I wanted to know at which strain along [0001] under uniaxial stress the uniaxial stress of ZrHf2Ti2N5 (R-3m) would come to 5.30 GPa, within 0.50 GPa. This was worked out with PBE calculations in VASP. Runs were possible only at the settings -1.5, -0.75, +0.75 and +1.5 %, so the calculations were limited to these values.

At +0.75 %, the first calculation gave 2.52 GPa. At this point the value was too low. From physics, more stretching needs more tensile stress. Following this, +1.5 % was run next and gave 5.04 GPa. Since this lay within the tolerance, no further runs were needed, and two runs had been made in total.